# Searching crystals of space group I-4m2 for a given band gap

Our goal is to find, among 10 crystals of space group I-4m2, a crystal with a band gap of 0.88 eV, to within 0.09 eV. The band gap is calculated with HSE06 in VASP, one candidate at a time. The crystal structures were relaxed beforehand with r2SCAN, and these calculations start from those structures. The table below gives the mean atomic mass of each candidate, which we know in advance.

| candidate | mean atomic mass (u) |
|---|---|
| Al3Ga2P5 | 37.5 |
| GeSb2S4 | 63.5 |
| AlGa4Sb5 | 91.5 |
| AlIn2Sb3 | 103.7 |
| Al3SbAs2 | 58.8 |
| Ga2CuPS2 | 49.7 |
| In2CuAsTe2 | 103.9 |
| TiSiO4 | 23.3 |
| Sc2GeTe2Se2 | 82.2 |
| Hg5TeSe4 | 144.6 |

To choose the next candidate, we lean on earlier results for crystals of space group I-4m2, which show that those with a higher mean atomic mass mostly have a smaller band gap. We begin with In2CuAsTe2. The calculation gives 0.59 eV. As the result falls short of the target, AlGa4Sb5, with a lower mean atomic mass of 91.5 u, is calculated next and gives 0.94 eV. This result is close enough to 0.88 eV, which makes it the crystal we were after.